Screening crystals of space group R3m that contain arsenic by minimum direct gap

Using CP2K 2026.2 at the PBE level, we looked for a crystal among 13 crystals of space group R3m that contain arsenic whose minimum direct gap is 0.366 eV, within 0.060 eV, one calculation at a time. The geometries used here come from an earlier relaxation with PBEsol. The mean atomic mass is already known for each candidate:

| candidate | mean atomic mass (u) |
|---|---|
| Al5Sb4As | 69.7 |
| Al3In2SbAs4 | 73.2 |
| AlInAsP | 61.9 |
| Al3InAs2P2 | 50.9 |
| Al4InSb2As3 | 69.1 |
| Ga5As4P | 67.9 |
| Al4GaSbAs4 | 59.9 |
| Al5As4P | 46.6 |
| K3Li3AsP | 30.5 |
| Al2Ga2InAs5 | 68.3 |
| Ga5AsP4 | 54.7 |
| Al4InAs3P2 | 50.9 |
| Al4In3As4P3 | 60.4 |

Among earlier results for crystals of space group R3m that contain arsenic, those with a higher mean atomic mass mostly have a smaller minimum direct gap, which guides the choice here. Starting with Al4GaSbAs4, we obtain 0.724 eV. The value is too high, so the next candidate, Ga5As4P, has a higher mean atomic mass (67.9 u). It yields 0.630 eV. The result is above the target, so we moved to Al3In2SbAs4, whose mean atomic mass is higher at 73.2 u. It gives 0.358 eV. That identifies the crystal sought, and no further candidates are needed.